The target is a mean nearest-neighbour distance of 2.504 Å, within 0.030 Å. There are 10 crystals that contain arsenic to choose from. Each is calculated in turn with LDA in VASP 6.6.1.

All candidates have a known mean atomic mass. The table gives these values.

```
candidate    structure  mean atomic mass (u)
Cs2NiAsI          Ima2                   105
Al2Ga3As2P3        R3m                    51
Zr2AsN          P4/mmm                    68
NaLi2As        Heusler                    28
AlGa4As3P2         R3m                    59
AlBAsN            P3m1                    32
CuAsO             Pnma                    51
Li5TiAs2N       P4/mmm                    27
Cs2YAsSe         P-6m2                   102
Al2SbAs         Pmn2_1                    63
```

Among crystals that contain arsenic, a higher mean atomic mass mostly goes with a larger mean nearest-neighbour distance. This follows from earlier results and guides the search.

1. First, Li5TiAs2N is calculated. The result is 2.169 Å.
2. This is too low, so the next candidate has a higher mean atomic mass: Al2Ga3As2P3, with 51 u. It gives 2.366 Å.
3. A straight line through the last two points suggests a mean atomic mass of about 68 u. The candidate left that comes nearest is Zr2AsN, with 68 u. It gives 2.506 Å.

This is the crystal we were looking for. No more candidates are needed.